## Finding the right strain along [0001] under uniaxial stress for a chosen mean nearest-neighbour distance in Ga2AsP (R3m)

We look for the strain along [0001] under uniaxial stress that gives Ga2AsP (R3m) a mean nearest-neighbour distance of 2.4180 Å, within 0.0020 Å. Each run is a MACE-MPA-0 calculation in MACE 0.3.16. Runs were possible at a fixed set of settings only. These were -1.5, 0, +1.5 and +3 %.

At 0 %, the calculation gives 2.4079 Å. The search tries +1.5 % next and gets 2.4181 Å. The reason for this choice is simple. The value was too low, and stretching a crystal usually moves its atoms apart. That is within the tolerance, and the search ends. The runs suggest, by interpolation, that 2.4180 Å itself is reached at about +1.49 %.